# Selecting a crystal from films with (11-20) faces by its ionisation energy

The question in this part is which of 11 films with (11-20) faces has an ionisation energy of 6.2 eV, within 0.1 eV, where the ionisation energy is calculated for one candidate at a time with LDA in CP2K. For the structures, I used geometries that had been relaxed earlier with r2SCAN.

The band gap of each candidate is already known from earlier calculations and is listed in the table below.

| candidate | crystal structure | film | band gap (eV) |
|---|---|---|---|
| InAgSe2(11-20) | P3m1 | 4.3 Å | 1.7 |
| LaSeF(11-20) | P6_3/mmc | 6.3 Å | 1.8 |
| GaAlN2(11-20) | R3m | 4.7 Å | 1.3 |
| Zn2Cd2HgS5(11-20) | R3m | 6.0 Å | 1.8 |
| Mg2PCl(11-20) | P-6m2 | 11.2 Å | 1.1 |
| MgHgTe2(11-20) | R3m | 9.2 Å | 1.3 |
| AlGa2In2P5(11-20) | R3m | 7.9 Å | 1.3 |
| ScGa3C3(11-20) | P-6m2 | 6.9 Å | 0.3 |
| Ga5Sb2As2P(11-20) | R3m | 6.2 Å | 0.2 |
| MgTe(11-20) | wurtzite | 9.1 Å | 2.6 |
| GaInAsN(11-20) | R3m | 3.6 Å | 1.3 |

For films with (11-20) faces, earlier results indicate that a larger band gap usually goes together with a higher ionisation energy. This helped in deciding which candidate to try.

The search begins with LaSeF(11-20), for which the calculation gives 4.8 eV. Because the last result is too low, MgTe(11-20) was taken next, as its band gap of 2.6 eV is larger, and the calculation gives 6.2 eV. Since this result lies within the tolerance, this crystal is the one being looked for, and the search was complete after two runs.